Task: among 10 crystals of space group P4/mmm that contain ruthenium, find one with an elastic constant C12 of 209 GPa, within 5 GPa. The elastic constant C12 is calculated one candidate at a time with SevenNet-l3i5 in SevenNet. Earlier calculations give the formation energy of each candidate:

| candidate | formation energy (eV/atom) |
|---|---|
| Ni3RuSi8 | -0.398 |
| Cr2FeRuN | -0.153 |
| KLaRu2O6 | -1.681 |
| RbLaRu2O6 | -1.647 |
| V2FeRu | -0.246 |
| NbCo2Ru | -0.147 |
| KCeRu2O6 | -1.677 |
| NaLaRu2O6 | -1.646 |
| La2AlRuO6 | -2.622 |
| LiLaRu2O6 | -1.601 |

Among crystals of space group P4/mmm that contain ruthenium, those with a higher formation energy mostly have a higher elastic constant C12, according to earlier results. The choice follows that.

1. NaLaRu2O6 comes first, with an elastic constant C12 of 94 GPa.
2. To bring the value up, the next candidate has a higher formation energy: NbCo2Ru (-0.147 eV/atom). It returns 250 GPa.
3. The last two points suggest, on a straight line, a formation energy of about -0.541 eV/atom. With -0.398 eV/atom, Ni3RuSi8 is the closest remaining choice, giving 142 GPa.
4. Joining the last two results by a straight line points to a formation energy of roughly -0.242 eV/atom. V2FeRu lies nearest with -0.246 eV/atom and yields 208 GPa.

That matches 209 GPa within the tolerance, so this is the crystal.